This memo describes a search among 11 crystals that contain copper for a crystal whose bulk modulus is 276.5 GPa, within 6.0 GPa. Each candidate is calculated in turn with PBEsol in the unnamed plane-wave code. Previous calculations provide the formation energy for all candidates, summarised here.

| candidate | formation energy (eV/atom) |
|---|---|
| Ta2Al3Cu (R-3m) | −0.3598 |
| AlCu2W (P4/mmm) | 0.0354 |
| Al2GaInCu4O8 (C2/m) | −1.6424 |
| CaCuSe2 (P4/mmm) | −0.8919 |
| Ni3Cu (Cu3Au type) | 0.0364 |
| NiCu2Ag (I4/mmm) | 0.1266 |
| Al2CuAgS4 (I-42m) | −0.7759 |
| InCuSeS (Cc) | −0.4617 |
| ZnAlCuSe3 (Cm) | −0.6107 |
| Zr4Ti4CuAg3 (I4mm) | −0.0676 |
| CuRu3 (P4/mmm) | 0.2381 |

For crystals that contain copper, earlier results indicate that the bulk modulus is mostly higher where the formation energy is higher. The choice of candidates follows this trend.

We start with Al2CuAgS4, which gives 83.9 GPa. The result is below the target. We therefore move to a crystal with a higher formation energy, namely CuRu3 (0.2381 eV/atom), which gives 280.2 GPa. That value is close enough to 276.5 GPa, so this crystal is the one sought, found after two runs.